Locating a crystal with a specified band gap among crystals that contain gallium

The question was which of 14 crystals that contain gallium had a band gap of 0.864 eV, within 0.050 eV. The band gap was calculated for one candidate at a time with PBE+D3 in GPAW. These calculations were based on structures that had earlier been relaxed with PBEsol. The search made use of the mean atomic mass, known for every candidate, as listed in the following table.

| candidate | mean atomic mass (u) |
|---|---|
| AlGa2InAs2N2 (Pmm2) | 57.39 |
| AlGaIn6P8 (Pm) | 64.59 |
| AlGaIn2As4 (Pmm2) | 78.25 |
| Ga4SbAsP2 (I-4) | 67.19 |
| AlGa3InAs5 (Imm2) | 72.56 |
| Al4Ga3In3Sb10 (Pm) | 93.96 |
| Ga2InSb2As (I-4m2) | 95.45 |
| Ga2CO (P3m1) | 41.86 |
| GaAlSb2 (R3m) | 85.06 |
| LaGaAs (I-4m2) | 94.52 |
| GaInSbN (P3m1) | 80.08 |
| GaAlN2 (P3m1) | 31.18 |
| Ga5In2Sb5P2 (Cm) | 89.21 |
| AlGaInP3 (P3m1) | 50.74 |

For crystals that contain gallium, a higher mean atomic mass had mostly coincided with a smaller band gap in earlier results, so candidates were selected with this in mind.

First, AlGa3InAs5 was calculated, with a result of 0.474 eV. Since the result was too low, the next candidate was chosen with a lower mean atomic mass. This was AlGaIn6P8 (64.59 u), which gave 0.831 eV. This crystal met the target within the tolerance, which concluded the search after two runs.